**A worked search: the mean nearest-neighbour distance of crystals that contain arsenic**

Which of 11 crystals that contain arsenic had a mean nearest-neighbour distance of 2.66 Å, within 0.03 Å? To find out, we calculated the mean nearest-neighbour distance of one candidate at a time, using GFN1-xTB in tblite.

For every candidate, the mean atomic mass was known in advance. It is given in the table below.

| candidate | structure | mean atomic mass (u) |
|---|---|---|
| Al3Ga2SbAs4 | I-4m2 | 64 |
| In7SbAs6 | I-4m2 | 98 |
| Ga4SbAs2P3 | R3m | 64 |
| B2AsN | Cmm2 | 28 |
| B4As3N | P-43m | 35 |
| Al4GaAs2P3 | Imm2 | 42 |
| In4As3N | P-43m | 87 |
| In5B2As3P4 | R3m | 67 |
| Al7As4P3 | C2 | 42 |
| Ga4SbAsP2 | R3m | 67 |
| Ga2In2AsP3 | Cm | 67 |

We used a trend seen in earlier results for crystals that contain arsenic: those with a higher mean atomic mass mostly had a larger mean nearest-neighbour distance. This guided which candidate we picked. As the first candidate we took Al7As4P3. The result was 2.39 Å. We were below the target. Following the rule of thumb, we tried Ga4SbAs2P3, whose mean atomic mass of 64 u is higher. The result was 2.46 Å. This was too low, so next we chose a crystal with a higher mean atomic mass: In4As3N, whose mean atomic mass is 87 u. It gave 2.40 Å. Here the rule of thumb failed: the result for In4As3N was further from the target than before. Other things besides the mean atomic mass played a part, so we went on. Since the value was too low, the next candidate needed a higher mean atomic mass. We took In7SbAs6 (98 u), which gave 2.65 Å. This crystal met the target of 2.66 Å within the tolerance, so we stopped.